Goal: an ionisation energy of 5.54 eV, within 0.02 eV, among 10 films that contain phosphorus. One candidate per run, calculated with PBEsol in GPAW 26.7.0. Crystal structures come from a prior relaxation with r2SCAN. Each candidate's band gap, as obtained in earlier calculations, is given here.

```
candidate        crystal structure    film  band gap (eV)
Al3SbPN(010)                    Cm   3.6 Å           1.78
Al2SbP(11-20)                  R3m   4.1 Å           1.85
GaIn3P4(010)                    Cm  10.2 Å           1.38
GaInSbP(11-20)                P3m1   4.2 Å           1.40
NaSnP(11-20)                P6_3mc   9.8 Å           0.18
Al2Ga2AsP3(010)                 Cm   7.9 Å           1.26
GaBP2(11-20)                   R3m   7.1 Å           0.81
AlInAsP(11-20)                P3m1   4.1 Å           2.01
AlGaInP3(010)                   Cm   5.9 Å           0.60
Al3Ga2P5(010)                   Cm   5.8 Å           0.42
```

Among films that contain phosphorus, earlier results show that a larger band gap mostly goes with a higher ionisation energy. This guides the choice of candidates. Starting with Al2Ga2AsP3(010), the result is 5.42 eV. Next, with a larger band gap: GaIn3P4(010) (1.38 eV), giving 5.28 eV. The result for GaIn3P4(010) moved away from the target, against the rule of thumb, so band gap is not all that counts. The search continues. Next, with a larger band gap: Al3SbPN(010) (1.78 eV), giving 5.45 eV. Linear estimate: band gap of about 1.99 eV. Nearest remaining candidate: AlInAsP(11-20) (2.01 eV), giving 5.55 eV. This is the crystal being looked for. The search ends after four runs.